**Al3In3As4N2 (P3m1): finding the pressure that gives the wanted density**

I want to know at which pressure the density of Al3In3As4N2 (P3m1) reaches 5.10 g/cm³, within 0.01 g/cm³. I answer this with PBEsol calculations in VASP. The available runs cover 0, 0.5, 1 and 1.5 GPa and nothing in between.

The run at 0 GPa comes out at 5.00 g/cm³. At this point the value was too low, and it is known that pressure raises the density. Following that, I tried 1 GPa, which gave 5.06 g/cm³. A linear estimate gives about 1.67 GPa. The nearest available setting is 1.5 GPa, and there the value is 5.10 g/cm³. That is within the tolerance, so I ended the search here after three runs.